# Shear strain between [001] and [110] needed to reach a target mean nearest-neighbour distance in TaC (zinc blende)

The task is to find the shear strain between [001] and [110] at which TaC (zinc blende) has a mean nearest-neighbour distance of 2.069 Å, to within 0.001 Å. The calculations use PBEsol in the unnamed code. Keep in mind that runs exist only for 0, +2.25, +4.5 and +6.75 %, so the answer must be one of these settings.

A first calculation at 0 % yields 2.074 Å. The search began at one boundary of the settings, where the value proved too high. Moving to the only side left, it tries +4.5 % and finds 2.064 Å.

Drawing a straight line through the last two points gives about +2.2 % for the target. The nearest setting we can use is +2.25 %. It gives 2.069 Å. The value is within the tolerance, which completes the search after three runs.